At which pressure does the shortest interatomic distance of AlFe (CsCl type) reach 2.484 Å, within 0.004 Å? I ran PBE calculations in the unnamed plane-wave code to find out. The runs are limited to the following settings: -2, -1, 0, 1.8, 4.2, 9, 18, 30 and 60 GPa.

Run 1 at -2 GPa comes out at 2.499 Å. Pressure usually brings the atoms closer together. Given that the value is too high, -1 GPa is the sensible next setting, and it gives 2.494 Å. The last two runs, joined by a straight line, hit the target at roughly 1.0 GPa. 1.8 GPa is the nearest setting I can use, and it gives 2.481 Å. Good enough. The search ends here, after three runs in total.

For reference, these are all the runs from this search, in the order they were carried out.

```
pressure (GPa)  shortest distance (Å)
-2                              2.499
-1                              2.494
1.8                             2.481
```